We searched 10 crystals that contain phosphorus for one with a density of 4.42 g/cm³ (within 0.30 g/cm³). Candidates were calculated one after another with LAK in VASP 6.6.1. Each candidate's mean atomic mass was available before the search:

```
candidate          mean atomic mass (u)
In2CuPSe2 (I-4m2)                    80
CdSnP2 (I-42d)                       73
TaNbP2 (Imm2)                        84
Al5AsP4 (I-4m2)                      33
TaP (P-62m)                         106
AlGa3As2P2 (Amm2)                    56
MgSiAsP (R3m)                        40
TaNbP2 (Pc)                          84
Ru4AsP (P4mm)                        85
In2SbP (R3m)                         96
```

For crystals that contain phosphorus, earlier results indicated that the density is mostly higher where the mean atomic mass is higher. The choice was guided by this. We started with In2SbP, which gave 4.98 g/cm³. The value was above the target. We moved to a lower mean atomic mass and took TaNbP2 (Imm2) (84 u), which gave 8.54 g/cm³. This went the wrong way for TaNbP2 (Imm2), contrary to the rule of thumb. Clearly the mean atomic mass did not account for everything, and the search continued. Since the result was too high, we chose AlGa3As2P2, with a lower mean atomic mass (56 u). Its result was 4.16 g/cm³. So this was the crystal in question, found after three runs.